Which biaxial strain in the (010) plane gives BaGdSi4 (Immm) a volume per atom of 21.4 Å³, within 0.1 Å³? To find out, we calculate the volume per atom with PBEsol in VASP at several settings. Only the settings -1, 0, +1 and +2 % are open to calculation, and no values in between can be tried.

We begin at 0 % and obtain 21.8 Å³. So far the value is too high. Physics gives a clear hint here: stretching a crystal usually gives it more volume. Following that hint, we move to −1 % and obtain 21.5 Å³. This is within the tolerance, and the search ends here after two runs.